Using PBEsol in Quantum ESPRESSO, candidates from 9 crystals of three elements are calculated in turn to find a Fermi velocity of 3.570 ×10⁵ m/s, within 0.100 ×10⁵ m/s. Structures were relaxed beforehand with LDA.

Candidates with their known mean atomic mass:

| candidate | mean atomic mass (u) |
|---|---|
| ZnCoO2 (P3m1) | 39 |
| ZrMoN2 (P-3m1) | 54 |
| WMoN2 (Pmm2) | 77 |
| Al2NiRu (P4/mmm) | 53 |
| AgPtMo2 (Pmm2) | 124 |
| RuWN2 (Pmm2) | 78 |
| Fe2CoNi (P4/mmm) | 57 |
| Ti2SeS (Pmm2) | 52 |
| CuBSe2 (P3m1) | 58 |

Earlier results for crystals of three elements show that those with a higher mean atomic mass mostly have a higher Fermi velocity. This guides the choice.

1. The first candidate is AgPtMo2. Its Fermi velocity comes out as 3.843 ×10⁵ m/s.
2. Since the value is too high, WMoN2 is tried next for its lower mean atomic mass of 77 u. It gives 5.692 ×10⁵ m/s.
3. The result for WMoN2 moved away from the target, against the rule of thumb, so the mean atomic mass is not all that counts. The search goes on. Since the value is too high, ZnCoO2 is tried next for its lower mean atomic mass of 39 u. It gives 1.028 ×10⁵ m/s.
4. Linear estimate from the last two results: a mean atomic mass of about 60 u. Next is CuBSe2 (58 u), the closest left, with 3.604 ×10⁵ m/s.

That matches the target of 3.570 ×10⁵ m/s within the tolerance. Search done after four runs.